# Selection by density among crystals of three elements

The aim is to find which of 14 crystals of three elements has a density of 2.9 g/cm³, within 0.4 g/cm³. The density is calculated for one candidate at a time with SevenNet-0 in SevenNet.

For each candidate, the mean atomic mass is known in advance. The values are:

| candidate | structure | mean atomic mass (u) |
|---|---|---|
| LaCrO3 | R-3c | 47.8 |
| Y4P3F3 | P2/m | 50.6 |
| MoPb2O5 | C2/m | 73.8 |
| Co6PdIr3 | Pm | 103.7 |
| Mn2FePt9 | P4/mmm | 160.1 |
| WGeO5 | Pmc2_1 | 48.1 |
| Si5Ge2C | R3m | 37.2 |
| In2Ni3Ag | I4mm | 85.6 |
| CaMgO2 | R-3m | 24.1 |
| TiNiSn | half-Heusler | 75.1 |
| NiRhMo6 | Pm-3 | 92.2 |
| B6Sb5As | P3m1 | 62.4 |
| Ti2SnO6 | C2 | 34.5 |
| AlIn2As3 | Cm | 80.2 |

Among crystals of three elements, earlier calculations indicate that those with a higher mean atomic mass generally also have a higher density, and the selection was made on this basis.

The first calculation, for B6Sb5As, yields a density of 5.9 g/cm³. Since the result is too high, Si5Ge2C is chosen next for its lower mean atomic mass of 37.2 u. Its calculated value is 3.4 g/cm³. The straight line through the two latest results indicates a mean atomic mass of about 32.2 u. Among those left, Ti2SnO6, at 34.5 u, is nearest. It yields 2.9 g/cm³. As the result lies within the tolerance, the search ended with this crystal.